At what biaxial strain in the (001) plane does YAl3N4 (Cmmm) get a volume per atom of 9.69 Å³, within 0.03 Å³? Calculations with MACE-MPA-0+D3(BJ) in MACE 0.3.16 answer that. The available runs are at -1.5, 0, +1.5 and +3 %, and computing at any other setting was not possible.

The first run, at 0 %, gives 9.89 Å³. Here the physics helps: stretching a crystal usually gives it more volume. With the current value too high, the search moves to -1.5 %, giving 9.67 Å³. Close enough: the result is within tolerance, and two runs were needed in total. Between the runs, an interpolation puts exactly 9.69 Å³ at roughly -1.36 %.